Out of 11 crystals of three elements, one with a mean nearest-neighbour distance of 2.56 Å is sought, within 0.03 Å. Each candidate is calculated in turn with WC in SIESTA 5.4.2. The candidates and their known mean atomic masses are as follows.

| candidate | mean atomic mass (u) |
|---|---|
| MgZn5O6 (P-3m1) | 37.3 |
| Ga3InSb4 (P-43m) | 101.4 |
| In2AsP (P3m1) | 83.9 |
| YNbO4 (P2/c) | 41.0 |
| Al4SbP3 (Cm) | 40.3 |
| Al4CdPt (R-3m) | 69.2 |
| Si3SnO8 (Fmm2) | 27.6 |
| SrCuO2 (Cmcm) | 45.8 |
| InCuO2 (R-3m) | 52.6 |
| In2PN (P3m1) | 68.7 |
| Ge2SnTe3 (Immm) | 107.8 |

Earlier results for crystals of three elements show that those with a higher mean atomic mass mostly have a larger mean nearest-neighbour distance. This guides the choice of the next candidate.

Al4SbP3 is calculated first. The result is 2.41 Å. The value lies below the target, so the next candidate needs a higher mean atomic mass. InCuO2, with 52.6 u, gives 1.92 Å. The value for InCuO2 moved the wrong way. The rule of thumb based on the mean atomic mass is only a guide, and the search continues. Since the value is too low, Ga3InSb4 is chosen next for its higher mean atomic mass, 101.4 u. It gives 2.70 Å. A linear estimate through the last two points gives a mean atomic mass of about 92.6 u. The nearest candidate still untried is In2AsP, at 83.9 u, and it gives 2.58 Å. This crystal meets the target, which ends the search after four runs.